The density of states near the Fermi level of crystals of space group I4_1/amd and the closest match to a target

A density of states near the Fermi level of 0.33 states/eV per atom, within 0.01 states/eV per atom, is the target for a search among 12 crystals of space group I4_1/amd. The calculations use r2SCAN in GPAW 26.7.0, one candidate after another. Each candidate's volume per atom, as found in earlier calculations, appears in the table below.

| candidate | volume per atom (Å³) |
|---|---|
| NbO2 | 11.734 |
| InAgSe2 | 22.589 |
| Si | 15.332 |
| Pb | 31.911 |
| SrSi2 | 22.870 |
| Sb | 28.932 |
| Sn | 27.437 |
| In | 27.089 |
| SbO2 | 15.287 |
| Al | 18.791 |
| Bi | 33.467 |
| Ge | 18.583 |

For crystals of space group I4_1/amd, earlier results link a larger volume per atom to a higher density of states near the Fermi level in most cases. The choice of the next candidate follows this trend. The calculation for Al comes first and yields 0.46 states/eV per atom. To lower the result, a crystal with a smaller volume per atom is taken: NbO2 (11.734 Å³). Its result is 0.24 states/eV per atom. A straight line through the last two results puts the target at a volume per atom of about 14.621 Å³. Of the crystals left, SbO2 comes nearest (15.287 Å³) and gives 0.22 states/eV per atom. For SbO2, the result moved the wrong way. The volume per atom is therefore not the only guide. Since the value lies below the target, Ge is chosen next for its larger volume per atom of 18.583 Å³. It yields 0.37 states/eV per atom. By a linear estimate, the target lies at a volume per atom of about 17.704 Å³. The next candidate is Si, nearest at 15.332 Å³, with a result of 0.33 states/eV per atom. Its result meets the target of 0.33 states/eV per atom within the tolerance, and the search among the crystals ends.